The task was to set the biaxial strain in the (100) plane so that Si3Ge (P-4m2) had a band gap of 0.26 eV, within 0.01 eV. Calculations with PBE in CP2K 2026.2 answered it. We could run the calculations at 0, +1.2, +2.4 and +3.6 % and at no other settings.

At +1.2 %, the first run gave 0.42 eV.

That was too high. One run did not show which way to go, so we tried 0 %. It gave 0.50 eV.

Fitting a straight line to the last two points gave about +3.6 %. At +3.6 %, the nearest available setting, the value was 0.26 eV.

That fell within the tolerance. No further run was needed.